## Crystals that contain boron: screening for a target density

We search 15 crystals that contain boron for one with a density of 6.6 g/cm³, within 0.2 g/cm³, and calculate the density with PBEsol in Quantum ESPRESSO for one candidate at a time.

For every candidate, the mean atomic mass is known in advance. The table lists it.

```
candidate	structure	mean atomic mass (u)
InBAsP	P3m1	57.88
ScGaB2N4	Amm2	24.04
Na3BS3	C2/c	25.14
Fe5CoNi2B8	Pm	33.88
YCo2B2	I4/mmm	45.68
B6Bi	R-3m	39.12
B4AsP2N	Amm2	24.26
Y2GaBN4	Pm	39.30
CsKB6H6	F-43m	17.35
MgB2C2	P-3m1	13.99
In2BAsP2	I-4m2	62.89
Sc3Al3B2N8	Pm	21.84
B3AsN2	I-4m2	22.56
FeRe2B2	P4/mbm	89.98
ScZr2B6	R-3m	32.47
```

For crystals that contain boron, earlier results show that the density mostly rises with the mean atomic mass, with a higher mean atomic mass giving a higher density. This steers the search.

For ScZr2B6, the first candidate, we get 5.4 g/cm³.

The last value lies below the target, so the next candidate needs a higher mean atomic mass. We choose Y2GaBN4 (39.30 u), which gives 5.6 g/cm³.

We are below the target and move to a higher mean atomic mass: YCo2B2, at 45.68 u, yields 6.6 g/cm³.

This crystal meets the criterion, and the search closes.